## Target elastic constant C44 within crystals of space group F-43m

The target is an elastic constant C44 of 100 GPa, within 4 GPa. The candidates are 17 crystals of space group F-43m. One candidate at a time is calculated with PET-OMat-S in UPET 0.3.1. The volume per atom of every candidate is known from earlier calculations. It is listed below.

| candidate | volume per atom (Å³) |
|---|---|
| MnInFeCo | 13.4 |
| YMgInAu | 22.4 |
| TiNbCo4 | 12.4 |
| LiMgAuSn | 18.6 |
| Ni2AgSn | 15.0 |
| Mg2CdSn | 23.8 |
| ScTaMo4 | 17.6 |
| TiCoNiMo | 13.0 |
| ScAlCdAg | 19.2 |
| Li2InNi | 14.8 |
| MoTeS | 22.7 |
| TiCoNiRu | 12.9 |
| TiVIrMo | 14.6 |
| MgCr4CoO8 | 10.9 |
| SiGeO4 | 19.2 |
| LaCeCu4 | 17.9 |
| BaAlCuH6 | 11.9 |

Among crystals of space group F-43m, a larger volume per atom mostly goes with a lower elastic constant C44. This rule comes from earlier results. It is used to pick the next candidate.

First, TiCoNiMo is calculated. It gives 86 GPa.

The value is too low. The search moves to a smaller volume per atom. For MgCr4CoO8, with 10.9 Å³, the result is 98 GPa.

The crystal matches the target within the tolerance. No further candidates are needed.